## Finding a crystal with a chosen elastic constant C11 among crystals of space group I4mm that contain carbon

The question is which of 10 crystals of space group I4mm that contain carbon reaches an elastic constant C11 of 349.33 GPa, to within 10.00 GPa. Each candidate is calculated in turn using MACE-MPA-0 in MACE. For each candidate, the volume per atom was already available from earlier calculations:

| candidate | volume per atom (Å³) |
|---|---|
| Hf2TiC2N | 11.54 |
| Ta2NbSiC2 | 13.98 |
| TaNbMoC3 | 11.11 |
| TiTaNbC3 | 10.93 |
| Hf2NbCN2 | 11.67 |
| HfNb2CN2 | 11.37 |
| TiTa3VC5 | 10.62 |
| Zr2HfCN2 | 12.23 |
| ZrHf2CN2 | 12.04 |
| TiTa2SiC2 | 13.54 |

The next candidate was chosen using a trend from earlier results for crystals of space group I4mm that contain carbon: a larger volume per atom mostly goes with a lower elastic constant C11.

HfNb2CN2 is calculated first, with a result of 498.26 GPa. Too high, so a crystal with a larger volume per atom is tried: TiTa2SiC2, at 13.54 Å³, which gives 355.15 GPa. The result matches the target of 349.33 GPa within the tolerance, so this crystal is the one sought.